## Screening crystals of space group Imma that contain oxygen for a target density

Among 11 crystals of space group Imma that contain oxygen, one with a density of 6.1 g/cm³ within 0.1 g/cm³ is sought. PBE calculations in Quantum ESPRESSO 7.5, one candidate at a time. Mean atomic mass, already known, for each candidate:

```
candidate  mean atomic mass (u)
Y2NbBiO7                  53.79
Zn2SnO4                   44.78
Zr2CO                     52.61
Li2NiP2O7                 20.54
BaZrO3                    55.31
TiMnZnO4                  33.17
GaInCdO4                  51.56
Mg2SnO4                   33.05
SnPbO2                    89.48
La2HfTiO7                 56.02
LaYZr2O7                  47.48
```

For crystals of space group Imma that contain oxygen, earlier results link a higher mean atomic mass mostly to a higher density. The choice of candidates follows this. Li2NiP2O7 first. Its density comes out as 2.8 g/cm³. Below the target, so a higher mean atomic mass is tried next. La2HfTiO7, at 56.02 u, gives 6.8 g/cm³. Linear estimate: mean atomic mass of about 49.81 u. Closest remaining candidate GaInCdO4 (51.56 u) gives 6.5 g/cm³. The last two results, joined linearly, point to a mean atomic mass of about 45.61 u. Of those left, Zn2SnO4 is closest (44.78 u). Result 6.1 g/cm³. This crystal is the one looked for, and the search ends here.